Which of the films that contain aluminium had the wanted band gap

Among 12 films that contain aluminium, one was sought with a band gap of 1.66 eV, within 0.10 eV. The PBE calculations, run in VASP 6.6.1, took one candidate at a time. Previous calculations supplied the starting point, namely the mean nearest-neighbour distance of each candidate, listed here.

\begin{tabular}{lrrr}
\hline
candidate & crystal structure & film & mean nearest-neighbour distance (Å) \\
\hline
AlAg(001) & I4\_1/amd & 10.5 Å & 2.86 \\
AlIn2As3(010) & Cc & 19.2 Å & 2.54 \\
Al3In2(0001) & – & 12 Å, In at the surface & 2.84 \\
Al4SbAs2P(11-20) & R3m & 8.2 Å & 2.45 \\
Al2Ga2C3(11-20) & R-3m & 6.7 Å & 1.97 \\
Al3GaSb2P2(11-20) & R3m & 4.2 Å & 2.44 \\
Al2GaAs2P(010) & Imm2 & 6.0 Å & 2.42 \\
AlB2N3(100) & Imm2 & 8.2 Å & 1.59 \\
TaAlO4(110) & C2/m & 7.2 Å & 1.80 \\
AlInSbAs(11-20) & R3m & 5.9 Å & 2.69 \\
AlGa4SbAs4(100) & Imm2 & 6.2 Å & 2.51 \\
TiAlFe2(110) & – & 8 Å, Ti at the surface & 2.49 \\
\hline
\end{tabular}

Earlier results for films that contain aluminium showed that those with a larger mean nearest-neighbour distance mostly had a smaller band gap, and this guided the choice. The first candidate was Al4SbAs2P(11-20), with a band gap of 0.96 eV. Since the value was below the target, Al3GaSb2P2(11-20) was tried next, with a smaller mean nearest-neighbour distance of 2.44 Å. The result was 1.72 eV. This was the crystal in question, since its value lay within the tolerance of the target.